Suppose we need the band gap of Al3GaO6 (Pm) to be 2.75 eV, within 0.10 eV. We find the share of Al replaced by In that achieves this by calculating with HSE06@PBE in GPAW 26.7.0 at one setting after another. Before these calculations, the structures had been relaxed with another method, PBEsol. The calculations can only be run at the following settings: 0, 33.3, 66.7 and 100 %.

The first run, at 0 %, gives 5.10 eV. With the starting setting at one extreme and its result too high, the remaining options all lay in one direction. Following that direction, 66.7 % was run next and gave 2.77 eV. That is close enough to the target of 2.75 eV, and no further runs were needed. In total the search took two runs.